For ZnGeN2 (Pna2_1), we want to find the biaxial strain in the (001) plane at which the mean nearest-neighbour distance comes to 1.9145 Å, within 0.0010 Å. We answer this with calculations using PBEsol in VASP 6.6.1. We cannot choose any setting we like here. The only ones we can run are 0, +1.5, +3 and +4.5 %.

To start, we run the calculation at +3 %. It gives 1.9230 Å. Let us use what we know from physics. The current value is too high, and stretching a crystal usually moves its atoms apart. That points us toward 0 %, and the calculation gives 1.8992 Å. If we draw a straight line through the last two results, it meets the target at roughly +1.9 %. We take the closest available setting, +1.5 %, and get 1.9142 Å. That result lies within the tolerance, and we can stop here. The search took three runs.